We search for the strain along [010] under uniaxial stress that brings the volume per atom of VAlAg4O6 (F222) to 12.664 Å³ within 0.010 Å³, using PET-OMat-S in UPET. We can run calculations only at 0, +1, +2 and +3 %.

The first run, at 0 %, gives 12.533 Å³. The current result is too low, and stretching a crystal usually gives it more volume. The search therefore tries +1 % next and obtains 12.593 Å³. The straight line through the two latest runs hits the target at about +2.2 %. We take +2 %, the nearest setting, and obtain 12.658 Å³. The result lies within the tolerance, which ends the search after three runs.